Goal: a band gap of 3.65 eV, within 0.10 eV, among 13 crystals of space group C2. Candidates are run singly with PBEsol in VASP 6.6.1. Earlier calculations give the mean nearest-neighbour distance for each candidate:

<table>
<tr><th>candidate</th><th>mean nearest-neighbour distance (Å)</th></tr>
<tr><td>CaZrTa2O8</td><td>1.9596</td></tr>
<tr><td>Ta2NbAl2W3</td><td>2.5923</td></tr>
<tr><td>HfTiO4</td><td>1.9383</td></tr>
<tr><td>Ge2Se3S</td><td>2.3064</td></tr>
<tr><td>MgZn4CdTe6</td><td>2.6558</td></tr>
<tr><td>AlIn4SbAs2P2</td><td>2.5137</td></tr>
<tr><td>Zr3HfSi6Ge2</td><td>2.6548</td></tr>
<tr><td>TiO2</td><td>1.8106</td></tr>
<tr><td>LiCu4BiO4</td><td>1.8837</td></tr>
<tr><td>CrCdSi</td><td>2.4735</td></tr>
<tr><td>Cd2Cu2Ag2GeSnSe8</td><td>2.4534</td></tr>
<tr><td>Fe2Se2S</td><td>2.2663</td></tr>
<tr><td>ZrSnSe2S2</td><td>2.4526</td></tr>
</table>

Among crystals of space group C2, a larger mean nearest-neighbour distance has mostly gone with a smaller band gap in earlier results. The search uses this to choose candidates.

Candidate one, ZrSnSe2S2, yields 0.93 eV.

To raise the value, TiO2 (mean nearest-neighbour distance 1.8106 Å, so smaller) is tried: 3.59 eV.

That meets the target within the tolerance. This crystal is the one sought, and the search ends here.